# Screening crystals of space group Pm-3m for a specified effective electron mass

The question was which of 14 crystals of space group Pm-3m has an effective electron mass of 0.37 mₑ, within 0.01 mₑ. The effective electron mass was calculated with LDA in SIESTA, for one candidate at a time. For each candidate the band gap was known beforehand from earlier calculations, as shown in the following table.

| candidate | band gap (eV) |
|---|---|
| Mg3H3N | 3.339 |
| Mg3SbH3 | 1.273 |
| Mg3AsH3 | 1.803 |
| Ba3SrTe4 | 1.758 |
| Mg3PH3 | 2.108 |
| Na4H3I | 2.762 |
| Ba3MgO4 | 0.482 |
| Ca3SnTe4 | 0.422 |
| Ba3SrCl8 | 5.290 |
| BaSr3F8 | 6.495 |
| Na4H3Cl | 3.151 |
| CaMg3Se4 | 1.476 |
| Ba3SrF8 | 6.409 |
| BaSr3Cl8 | 5.269 |

Among crystals of space group Pm-3m, earlier results indicate that the effective electron mass is mostly larger where the band gap is larger. This served as a guide in the search.

First, Ba3SrCl8 was calculated, with a result of 0.44 mₑ. Too high a result was obtained, and the next candidate, Mg3H3N, was picked for its smaller band gap of 3.339 eV. Its result is 0.32 mₑ. Too low a result was obtained, and the next candidate, BaSr3Cl8, was picked for its larger band gap of 5.269 eV. Its result is 0.37 mₑ. With this value the target of 0.37 mₑ is reached within the tolerance, and this crystal was taken as the answer after three runs.